This search looks for the share of Sn replaced by Zn that gives SnTe (rock salt) a volume per atom of 27.59 Å³, within 0.50 Å³. Each run is a calculation with PET-MAD-S 1.6 in UPET 0.3.1. Runs were possible at a fixed set of values, namely 0, 25, 50, 75 and 100 %.

The first run, at 25 %, gives 30.27 Å³.

The value is too high. One run cannot tell us the direction, so we try 50 % next. The result is 27.90 Å³.

This meets the target closely enough, and the search ends.